Phonon-limited resistivity at 300 K screening of crystals of three elements

We search 13 crystals of three elements for a phonon-limited resistivity at 300 K of 30.2 μΩ cm within 3.0 μΩ cm, running r2SCAN in the unnamed plane-wave code on one candidate after another.

For each candidate, the Fermi velocity is known from earlier calculations and appears in the following table.

```
candidate,mean Fermi velocity (×10⁵ m/s)
Hf2CN (R-3m),9.4
NbPtRu2 (P4/mmm),4.8
Ti2AlRu (P4/mmm),2.4
MgAgSn (half-Heusler),10.2
TaNbW2 (F-43m),6.9
YHfN2 (R-3m),9.1
BaAlSi (P-6m2),4.7
Al2NiRu (Heusler),4.4
Ti2CuW (P4/mmm),3.4
Zr2CN (P-3m1),5.4
InNi2Cu (I4/mmm),6.8
TiVGe2 (P4/mmm),2.6
TaAl2Cu (P4/mmm),6.8
```

Within crystals of three elements, a higher Fermi velocity mostly means a lower phonon-limited resistivity at 300 K, as earlier results show. This trend steers the selection.

First, YHfN2 yields 12.3 μΩ cm. The result falls short of the target. We move to a lower Fermi velocity and take TaNbW2 (6.9 ×10⁵ m/s), which yields 7.1 μΩ cm. The value for TaNbW2 goes the wrong way despite its Fermi velocity. The rule of thumb has limits, and the search carries on. To raise the value, we pick a crystal with a lower Fermi velocity, NbPtRu2 at 4.8 ×10⁵ m/s. It gives 11.6 μΩ cm. That is too low, so the next candidate has a lower Fermi velocity: Ti2CuW, at 3.4 ×10⁵ m/s. It gives 31.1 μΩ cm. This crystal fits the target of 30.2 μΩ cm, and the search stops here.